Which of 10 crystals of space group C222 has a density of 5.092 g/cm³, within 0.100 g/cm³? The density is calculated with MACE-MPA-0+D3(BJ) in MACE, one candidate at a time.

For every candidate, the mean atomic mass is already available:

| candidate | mean atomic mass (u) |
|---|---|
| Al6Sb4AsP | 63 |
| Al2InAs3 | 66 |
| Y2TaNbO8 | 48 |
| Zr2HfTiO8 | 45 |
| Al2Ga3InAs6 | 69 |
| Si2SnO6 | 30 |
| Si2CO6 | 18 |
| TiSi2O6 | 22 |
| Si2GeO6 | 25 |
| AlGa3In2As6 | 76 |

Among crystals of space group C222, earlier results show that a higher mean atomic mass mostly goes with a higher density. We use this to choose the next candidate. First, Al2InAs3 is calculated, giving 4.447 g/cm³. Since the result is too low, we pick a crystal with a higher mean atomic mass, namely AlGa3In2As6 (76 u), and get 5.116 g/cm³. This crystal matches the target of 5.092 g/cm³ within the tolerance, so it is the one we were looking for.